Question: at which biaxial strain in the (0001) plane does the in-plane stress of Na3LiS4 (P3m1) reach -1.33 GPa, within 0.20 GPa? Answered by calculations with PBEsol in GPAW. The calculations can be done at -2, -1, +1 and +2 % and at no other settings.

Starting at -1 %, the result is -0.85 GPa. Current value: too high. Since more stretching needs more tensile stress, the next setting is -2 %. Result: -1.77 GPa. -2 % and -1 % are adjacent settings. The target -1.33 GPa lies between their results, but neither is within tolerance. Closest: -2 %, with -1.77 GPa. Linear interpolation between the two reaches the target at about -1.5 %.